Our aim was to locate the pressure at which AlB3N4 (Imm2) has a minimum direct gap of 2.53 eV, allowing a deviation of 0.01 eV, and we did this through a series of PBE+D3(BJ) calculations in the unnamed code. Only the settings 0, 1, 2 and 4 GPa were available for runs, and no values between them have been computed.

A first run at 0 GPa yielded 2.79 eV. After the first run, made at an extreme of the range, came out too high, the direction of the search was fixed, and the following run at 2 GPa produced 2.68 eV. A linear estimate from the latest two points places the target at roughly 4.7 GPa, and the run at the nearest setting, 4 GPa, returned 2.53 eV. The result matches the target of 2.53 eV within the tolerance, and with three runs made the search was finished.